For SnS2 (I-42d), the aim is a lattice parameter a of 8.40 Å, within 0.01 Å, and the share of S replaced by Se needed for it is sought through calculations with PET-MAD-S 1.6 in UPET. Runs could be performed at 0, 25, 62.5, 87.5 and 100 % and at no other settings.

A first calculation at 0 % gives 8.14 Å. With the first run placed at the extreme end of the range and its result too low, the search could only move in one direction. 25 % was therefore tried next, giving 8.20 Å. The last step went the right way but not far enough, so the next run is at 62.5 %, further on. It gives 8.30 Å. The last two runs, joined by a straight line, point to about 100 %. The closest available setting, 100 %, gives 8.40 Å. That result is within the tolerance, and no further runs were needed.